The goal was to identify which of 15 crystals that contain iron has a Fermi velocity of 2.2 ×10⁵ m/s to within 0.1 ×10⁵ m/s. For this purpose, the Fermi velocity was calculated with LDA in SIESTA 5.4.2, one candidate after another. The crystal structures used in these calculations had been relaxed beforehand with PBE. Each candidate's mean atomic mass was known beforehand and is given in the table below.

<table>
<tr><th>candidate</th><th>structure</th><th>mean atomic mass (u)</th></tr>
<tr><td>Fe2PdRu</td><td>P4/mmm</td><td>79.8</td></tr>
<tr><td>FeCo2Si</td><td>Heusler</td><td>50.4</td></tr>
<tr><td>Fe2CoNi</td><td>Imm2</td><td>57.3</td></tr>
<tr><td>Fe2PdPt</td><td>P4/mmm</td><td>103.3</td></tr>
<tr><td>FeCoNi2</td><td>Pmm2</td><td>58.0</td></tr>
<tr><td>FeNi</td><td>C2/m</td><td>57.3</td></tr>
<tr><td>Fe2CoPt</td><td>Immm</td><td>91.4</td></tr>
<tr><td>FeNi3</td><td>C2/m</td><td>58.0</td></tr>
<tr><td>Fe2PdRh</td><td>P4/mmm</td><td>80.3</td></tr>
<tr><td>FeCoPt2</td><td>Pmmm</td><td>126.2</td></tr>
<tr><td>Fe2PdIr</td><td>P4/mmm</td><td>102.6</td></tr>
<tr><td>FeCo2Ni</td><td>C2/m</td><td>58.1</td></tr>
<tr><td>TiFe2Mo</td><td>P4/mmm</td><td>63.9</td></tr>
<tr><td>Fe2PdPt</td><td>I4/mmm</td><td>103.3</td></tr>
<tr><td>FeCoNi</td><td>Imm2</td><td>57.8</td></tr>
</table>

The choice of candidates was guided by earlier results for crystals that contain iron, in which a higher mean atomic mass mostly goes together with a higher Fermi velocity.

The first candidate, Fe2CoPt, gives a Fermi velocity of 2.6 ×10⁵ m/s. This is above the target, so we turned to a crystal with a lower mean atomic mass, namely Fe2PdRu (79.8 u), which gives 2.9 ×10⁵ m/s. Unexpectedly in light of the rule of thumb, Fe2PdRu brings the value further from the target, implying that more than the mean atomic mass is involved. We then continued the search. As the value lies above the target, the search continued with FeCo2Si, which has a lower mean atomic mass of 50.4 u and gives 2.3 ×10⁵ m/s. This crystal is therefore the one sought, and the search ended after three runs.